We sought the pressure at which the mean nearest-neighbour distance of NbW3SeS7 (P3m1) reaches 2.4342 Å, within 0.0007 Å, using rev-vdW-DF2 calculations in VASP. No setting other than 0, 1, 2 and 4 GPa is accessible to the calculations.

We started at 1 GPa and obtained 2.4378 Å. So far the result is too high. It is known that pressure usually brings the atoms closer together. The search therefore moves to 2 GPa. There the value is 2.4345 Å. This meets the tolerance. In total, the search required two runs.